Using r2SCAN in the unnamed code, I vary the share of In replaced by Al until the volume per atom of InSe (rock salt) is 23.0 Å³ to within 0.3 Å³. I can only run the calculations at 0, 25, 50, 75 and 100 %.

The first run, at 25 %, gives 24.2 Å³. Too high. With a single point I cannot tell the direction, so I tried 0 % as well and got 25.3 Å³. By a straight line through the last two results, the target lies at about 52 %. I ran the nearest setting, 50 %, and got 22.9 Å³. That matches 23.0 Å³ within tolerance. Done.